The question is which of 13 crystals of 5 elements has a band gap of 1.236 eV, within 0.200 eV. I calculated the band gap with r2SCAN0 in VASP 6.6.1, one candidate at a time. The atomic positions and cells were relaxed with r2SCAN first, and the calculations here were run on those structures.

Here are the candidates with their known mean atomic mass:

| candidate | mean atomic mass (u) |
|---|---|
| BaNaTiBiO6 (F-43m) | 51 |
| Cu2HgSnSeS3 (Cm) | 78 |
| Cd2GeSnAsP3 (P1) | 73 |
| Ga2CuAgTe3Se (Pc) | 97 |
| HfCu2HgSeS3 (Cm) | 85 |
| LuScAlInO6 (R3) | 46 |
| Ca2AgAu3Si2S8 (P2) | 68 |
| Ga2CuAgTe3Se (P1) | 97 |
| LuYScAlO6 (R3) | 43 |
| ZnCu2SnSe3S (P1) | 73 |
| Ca2Ag3AuSi2S8 (P2) | 57 |
| LaLuScAlO6 (R3) | 48 |
| YSc2AlSi4O14 (C2) | 25 |

Among crystals of 5 elements, the earlier data show mean atomic mass and band gap mostly moving in opposite directions: a higher mean atomic mass usually means a smaller band gap. The choice of candidates follows that. I started with HfCu2HgSeS3, which gives 2.332 eV. That's too high, so next is a crystal with a higher mean atomic mass: Ga2CuAgTe3Se (Pc), at 97 u. It gives 1.188 eV. It's within the tolerance, so this is the one. Total: two runs.